### Choice of strain along [1-100] under uniaxial stress for a required volume per atom in ZnHgSe2 (P3m1)

Task: find the strain along [1-100] under uniaxial stress at which the volume per atom of ZnHgSe2 (P3m1) reaches 25.69 Å³, within 0.02 Å³. Calculations use PBEsol in Quantum ESPRESSO 7.5. Runs are possible at -2.4, -1.2, 0, +1.2 and +2.4 % only.

At 0 %, the first calculation gives 25.51 Å³. It is known that stretching a crystal usually gives it more volume. The value is too low, so +1.2 % is the next setting. It gives 25.60 Å³. A straight line through the last two runs reaches the target at about +2.4 %. The nearest available setting is +2.4 %. It gives 25.69 Å³. The result is close enough to 25.69 Å³. The search ends here, after three runs.

Run log, in chronological order:

| strain (%) | volume per atom (Å³) |
|---|---|
| 0 | 25.51 |
| 1.2 | 25.60 |
| 2.4 | 25.69 |